To find which of 10 aluminium-doped crystals reaches a maximum gap near the Fermi level of 1.9 eV within 0.2 eV, the candidates are calculated one by one with PBEsol in VASP. The table below lists the distance to the site's neighbours of each candidate, taken from earlier calculations.

| candidate | crystal structure | defect | mean distance to neighbours (Å) |
|---|---|---|---|
| K2HgO2 | I4/mmm | Al-doped, cell of 25 atoms | 1.693 |
| Si3Ge3N8 | P-6 | Al-doped, cell of 28 atoms | 1.843 |
| CdSe | zinc blende | Al-doped, cell of 32 atoms | 2.444 |
| MgF2 | P4_2/mnm | Al-doped, cell of 24 atoms | 1.869 |
| SiCO4 | P2_1 | Al-doped, cell of 24 atoms | 1.747 |
| GeSn3O8 | Pmmm | Al-doped, cell of 24 atoms | 1.964 |
| GaP | zinc blende | Al-doped, cell of 32 atoms | 2.361 |
| Mg2Cd4TeSe5 | P3m1 | Al-doped, cell of 48 atoms | 2.533 |
| Cd4SeS3 | P3m1 | Al-doped, cell of 32 atoms | 2.319 |
| SnSiO4 | Cmmm | Al-doped, +1% biaxial strain in the (001) plane, cell of 24 atoms | 1.945 |

The choice of the next candidate draws on earlier results for aluminium-doped crystals: there, a larger distance to the site's neighbours mostly accompanies a smaller maximum gap near the Fermi level.

First, Al-doped Cd4SeS3 is calculated, giving a maximum gap near the Fermi level of 0.5 eV.

To bring the value up, the next candidate is Al-doped GeSn3O8, whose distance to the site's neighbours is smaller at 1.964 Å. The result is 1.2 eV.

The result is too low, so the next candidate should have a smaller distance to the site's neighbours: Al-doped MgF2, at 1.869 Å, which gives 6.4 eV.

According to a linear estimate from the last two results, the target lies at a distance to the site's neighbours of about 1.951 Å. Among those left, Al-doped SnSiO4 is nearest (1.945 Å) and gives 2.4 eV.

After four runs, the search ends without a match. Going by the results so far and the rule that guided the search, the wanted crystal should have a distance to the site's neighbours between 1.945 Å and 1.964 Å, yet none of the untried candidates falls in that range. The closest result was that of Al-doped SnSiO4, with 2.4 eV.